This section searches 11 films with (010) faces that contain bismuth for a work function of 2.882 eV, within 0.060 eV. Each candidate is calculated in turn with PBE in VASP.

For each candidate, the mean nearest-neighbour distance is already known from previous calculations. The table collects these values.

```
candidate         crystal structure                     film  mean nearest-neighbour distance (Å)
TaNbBi2(010)                   Imm2                    7.8 Å                                 2.83
BiSbTe2Se(010)                   Cm                    6.4 Å                                 2.82
In2Au3Bi(010)                  C2/m                   10.8 Å                                 2.89
BiSb(010)                    P2_1/m                   13.4 Å                                 2.95
Ba4Al2BiSb(010)                   –  10 Å, Bi at the surface                                 3.17
AgBiS(010)                     Pnma                    8.8 Å                                 2.49
BiSb3Te3Se3(010)                 Cm                    6.3 Å                                 2.72
Al2InBi2As(010)                  Cm                    6.7 Å                                 2.62
ZnBi(010)                      Pbca                   12.2 Å                                 2.70
Ba2InBi(010)                   Amm2                    8.0 Å                                 3.35
PdBiSb(010)                     P-1                   10.9 Å                                 2.77
```

For films with (010) faces that contain bismuth, earlier results link mean nearest-neighbour distance and work function. A higher value of one mostly comes with a lower value of the other. The choice of candidates follows this. The first run is for BiSb(010). It gives 4.061 eV. Too high a value calls for a larger mean nearest-neighbour distance. The next candidate is Ba2InBi(010), at 3.35 Å. The result is 2.921 eV. The tolerance is met. The search ends after two runs.